Which of 8 crystals that contain silicon has a minimum direct gap of 1.030 eV, within 0.100 eV? We calculate the minimum direct gap of one candidate at a time with revPBE in VASP 6.6.1.

From earlier calculations, the volume per atom of each candidate is known. The values are as follows.

```
candidate    structure  volume per atom (Å³)
MgSiO3             R3c                 8.758
Si2Ge             P3m1                21.835
SiGe       zinc blende                22.464
Si3Ge3N8          R-3m                 9.397
SiC           wurtzite                10.595
Si7Ge            P-4m2                21.100
Si5Ge             Imm2                21.236
SiGe              P3m1                22.449
```

Earlier data on crystals that contain silicon suggest that the volume per atom and the minimum direct gap move apart: a larger volume per atom mostly comes with a smaller minimum direct gap. The choice of candidates follows this.

1. We begin with SiC, which gives 3.948 eV.
2. That is too high, so we pick a crystal with a larger volume per atom: Si2Ge, with 21.835 Å³. It gives 1.092 eV.

This is the crystal the search is after, found after two runs.